**Volume per atom of AlGaIn2O6 (R3) as a function of biaxial strain in the (0001) plane**

We look for the biaxial strain in the (0001) plane at which AlGaIn2O6 (R3) has a volume per atom of 10.89 Å³, within 0.01 Å³. The runs use PBEsol in VASP 6.6.1. Only the following settings are available for calculation: 0, +0.8, +1.6 and +2.4 %.

A first calculation at +0.8 % returns 10.99 Å³. With the value too high, the next setting is chosen on the side indicated by physics: stretching a crystal usually gives it more volume. This gives 0 %, with the result 10.89 Å³. The result lies within the tolerance, and the search stops here, after two runs.